Which biaxial strain in the (001) plane brings the minimum direct gap of Hf2GeSnO8 (Cmmm) to 3.770 eV, within 0.004 eV? Calculations with HSE06@PBE in GPAW 26.7.0 can answer this. These values refer to structures relaxed beforehand with PBEsol. It should be said that the calculations are restricted to -0.5, 0, +0.5 and +1 %.

At 0 %, the calculation gives 3.799 eV. Because the result is too high and the trend is not yet known, I ran a second calculation at +1 %. The result was 3.741 eV. Drawing a straight line through the two most recent points puts the target near +0.50 %, so the next run is at +0.5 %, the closest setting available, and it yields 3.771 eV. This meets the target within the tolerance. The search is complete after three runs.